This section describes a search for the biaxial strain in the (0001) plane at which the calculated volume per atom of GaIn3Cu4O8 (P-3m1) equals 12.870 Å³ within 0.020 Å³. All runs used PBEsol as implemented in VASP 6.6.1. Runs are available at -0.75, 0, +0.75 and +1.5 % and at no other settings.

The initial setting of 0 % results in 13.002 Å³. The current value is too high. As stretching a crystal usually gives it more volume, the appropriate next setting is -0.75 %, and this yields 12.865 Å³. With the target of 12.870 Å³ now matched within the tolerance, the search ends after two runs.